Finding the biaxial strain in the (110) plane at which ZrW2 (cubic Laves) reaches a given volume per atom

At what biaxial strain in the (110) plane does the volume per atom of ZrW2 (cubic Laves) reach 18.21 Å³, to within 0.02 Å³? We answer this with calculations using PBEsol in GPAW 26.7.0. We are restricted to the settings -1, -0.5, 0, +0.5 and +1 %, and no other runs can be performed.

At 0 %, the starting point, the result is 18.12 Å³. At this stage the value is too low. It is known that stretching a crystal usually gives it more volume, and so the setting +0.5 % should bring the value closer to the target. The run gives 18.22 Å³. This falls within the tolerance, and with it the search ends after two runs in all.